Below, 9 films that contain antimony are examined one at a time until one has a surface energy within 0.030 J/m² of 0.509 J/m². Each surface energy is calculated with AM05 in SIESTA.

We already have the mean nearest-neighbour distance of every candidate from earlier calculations. These values are:

```json
[
  {"candidate": "GaIn2Sb3(11-20)", "crystal structure": "P3m1", "film": "4.5 Å", "mean nearest-neighbour distance (Å)": 2.723},
  {"candidate": "InNi2Sb(100)", "crystal structure": "Pmn2_1", "film": "7.6 Å", "mean nearest-neighbour distance (Å)": 2.538},
  {"candidate": "SbAs(11-20)", "crystal structure": "R3m", "film": "4.0 Å", "mean nearest-neighbour distance (Å)": 2.727},
  {"candidate": "NiCuSb2(10-10)", "crystal structure": "P-3m1", "film": "14.0 Å", "mean nearest-neighbour distance (Å)": 2.534},
  {"candidate": "Cs5Sr2Sb3(100)", "crystal structure": "I4/mmm", "film": "11.7 Å", "mean nearest-neighbour distance (Å)": 3.583},
  {"candidate": "Ca2SbBr(11-20)", "crystal structure": "P-6m2", "film": "7.9 Å", "mean nearest-neighbour distance (Å)": 3.002},
  {"candidate": "InCu2Sb(11-20)", "crystal structure": "P-6m2", "film": "6.3 Å", "mean nearest-neighbour distance (Å)": 2.564},
  {"candidate": "ZnSnSb2(110)", "crystal structure": "I-42d", "film": "6.6 Å", "mean nearest-neighbour distance (Å)": 2.701},
  {"candidate": "PdBiSb(001)", "crystal structure": "P-1", "film": "12.6 Å", "mean nearest-neighbour distance (Å)": 2.770}
]
```

Among films that contain antimony, a larger mean nearest-neighbour distance has mostly gone with a lower surface energy in earlier results. We use this to pick the next candidate.

We start with Ca2SbBr(11-20). Its surface energy is 0.320 J/m². Too low. Moving to a smaller mean nearest-neighbour distance, the search takes SbAs(11-20), at 2.727 Å, which returns 0.300 J/m². SbAs(11-20) moves the result away from the target, against what its mean nearest-neighbour distance would suggest. The search continues with this in mind. Since the value falls short of the target, InNi2Sb(100) was taken next because of its smaller mean nearest-neighbour distance of 2.538 Å. The result is 1.311 J/m². A straight line through the last two results puts the target at a mean nearest-neighbour distance of about 2.688 Å. Of the remaining candidates, ZnSnSb2(110) comes nearest (2.701 Å), and it gives 0.528 J/m². So this is the crystal that was looked for, and no further candidates need to be checked.